The workflow calculates the change in volume per atom of 12 bismuth-doped crystals, one at a time. It stops when a result lies within 0.200 % of 2.522 %. The calculations use PBEsol in VASP.

Earlier calculations give the distance to the site's neighbours for every candidate. They are listed below.

```
candidate	crystal structure	defect	mean distance to neighbours (Å)
Ga3SbAsP	P3m1	Bi-doped, cell of 24 atoms	2.6368
Zn5HgTe4Se2	P3m1	Bi-doped, cell of 36 atoms	2.7402
Si2GeSn	P-4m2	Bi-doped, cell of 32 atoms	2.7124
BaSnF6	R-3	Bi-doped, cell of 32 atoms	2.1372
PtS	P4_2/mmc	Bi-doped, cell of 32 atoms	2.6687
Ti3NbO8	Pmm2	Bi-doped, cell of 24 atoms	2.2461
LaY2AlO6	R3	Bi-doped, cell of 30 atoms	2.3655
TiO2	Pnnm	Bi-doped, −1.2% biaxial strain in the (100) plane, cell of 24 atoms	2.1521
Ag3SbS3	R3c	Bi-doped, cell of 28 atoms	2.6087
Si3N4	P6_3/m	Bi-doped, cell of 28 atoms	2.1163
ZnCd3TeSe3	P3m1	Bi-doped, cell of 32 atoms	2.7158
Zn4GeSnO8	F-43m	Bi-doped, cell of 28 atoms	2.3162
```

Earlier results for bismuth-doped crystals show that those with a larger distance to the site's neighbours mostly have a smaller change in volume per atom. This guides the choice of candidates.

The first candidate is Bi-doped ZnCd3TeSe3. Its change in volume per atom comes out as 0.388 %. The value falls short of the target. A crystal with a smaller distance to the site's neighbours is chosen next: Bi-doped LaY2AlO6, at 2.3655 Å. It gives 0.825 %. The result lies below the target. The search moves to a smaller distance to the site's neighbours. The next candidate is Bi-doped TiO2, with 2.1521 Å. It yields 3.528 %. A linear estimate from the last two results points to a distance to the site's neighbours of about 2.2315 Å. The closest remaining candidate is Bi-doped Ti3NbO8, with 2.2461 Å. Its result is 2.506 %. Its result matches the target of 2.522 % within the tolerance. This crystal is the one sought.